### Minimum direct gap of ZnTe (zinc blende) as a function of biaxial strain in the (001) plane

We search for the biaxial strain in the (001) plane that brings the minimum direct gap of ZnTe (zinc blende) to 1.548 eV within 0.020 eV, using r2SCAN in GPAW 26.7.0. The available runs cover -1.5, 0, +1.5 and +3 % and no settings in between.

Starting at 0 %, the result is 1.848 eV.

Too high. Since one point does not fix the direction, a second run at -1.5 % follows and yields 1.875 eV.

The last step goes the wrong way, so the next run moves to the other side, +1.5 %. It gives 1.697 eV.

The straight line through the two latest runs hits the target at about +4.0 %. We take +3 %, the nearest setting, and obtain 1.556 eV.

That result meets the tolerance, and the search ends after four runs.